### Screening films with (001) faces for a crystal with a given maximum atomic spin moment

Target: a maximum atomic spin moment of 2.88 μB, with a tolerance of 0.10 μB. Candidates: 9 films with (001) faces. Each is calculated in turn with PBEsol in SIESTA. Before these calculations, the structures were relaxed with PBE. We start from the density of states near the Fermi level of each candidate, known from earlier calculations:

| candidate | crystal structure | film | DOS within 0.2 eV of the Fermi level (states/eV per atom) |
|---|---|---|---|
| AlCo2Cu2(001) | I4/mmm | 7.3 Å | 1.24 |
| FeB(001) | Pnma | 4.0 Å | 0.37 |
| CrMoSiGe(001) | P2_1 | 9.7 Å | 0.68 |
| Fe2Co(001) | – | 12 Å, Fe at the surface | 0.77 |
| Cr3Se4(001) | C2/m | 11.4 Å | 0.40 |
| Ni2Cu3(001) | Immm | 19.0 Å | 1.05 |
| Mn3Cu2O5(001) | – | 11 Å, Cu at the surface | 0.40 |
| MnCu5(001) | P2/m | 12.7 Å | 0.44 |
| MnO(001) | – | 11 Å, Mn at the surface | 0.33 |

Earlier results for films with (001) faces show that those with a higher density of states near the Fermi level mostly have a smaller maximum atomic spin moment. We use this to guide the choice.

We start with Ni2Cu3(001). Its maximum atomic spin moment comes out as 0.44 μB.

That's too low, so next is a crystal with a lower density of states near the Fermi level: MnCu5(001), at 0.44 states/eV per atom. It gives 3.56 μB.

The value is above the target. A higher density of states near the Fermi level is therefore sought, and CrMoSiGe(001) (0.68 states/eV per atom) is calculated next, giving 2.01 μB.

The search comes up empty this time. Every result so far, together with the rule we followed, points to a density of states near the Fermi level between 0.44 states/eV per atom and 0.68 states/eV per atom for the wanted crystal. Yet no untried candidate has a value in that window. MnCu5(001) came closest, with 3.56 μB.